The question is which of 9 sheets that contain sulfur has an electron affinity of 4.079 eV to within 0.050 eV. The electron affinity is obtained candidate by candidate from rev-vdW-DF2 calculations in CP2K. The calculations use crystal structures that had already been relaxed with another method, PBE+D3(BJ).

Each candidate has already had its band gap calculated, and these earlier results are summarised below.

| candidate | form | band gap (eV) |
|---|---|---|
| NbReMo2S8 | single layer | 1.119 |
| PtS2 | 5 layers | 0.308 |
| In3Se2S | 2 layers | 1.049 |
| ReSeS | 2 layers | 1.265 |
| Hf3Se5S | 2 layers | 0.601 |
| NbReWS6 | single layer | 1.419 |
| Hf3TiS8 | single layer | 0.639 |
| ZrHfS4 | 2 layers | 1.055 |
| WS2 | 3 layers | 1.111 |

Within sheets that contain sulfur, those with a larger band gap have in earlier results mostly shown a smaller electron affinity, so the band gap serves as a guide when choosing among the candidates. WS2 is calculated first, and its electron affinity is 4.147 eV. The result is too high, so we pick ReSeS, which has a larger band gap of 1.265 eV. Its calculation gives 4.058 eV. This crystal satisfies the target of 4.079 eV, which ends the search.